In this exercise, the pressure is varied until the density of VMnSbAs (P3m1) lies within 0.03 g/cm³ of 7.12 g/cm³. The density is calculated with PET-OMat-S in UPET. Keep in mind that calculations are possible at 0, 2, 4 and 6 GPa only.

The search begins at 6 GPa, which gives 7.44 g/cm³. So far the result is too high, and it is known that pressure raises the density. The search therefore continues with 4 GPa and obtains 7.27 g/cm³. Drawing a straight line through the last two results gives an estimate of about 2.2 GPa. We run at 2 GPa, the nearest available setting, and get 7.12 g/cm³. Since this is within the tolerance, no further runs are needed. In total the search took three runs.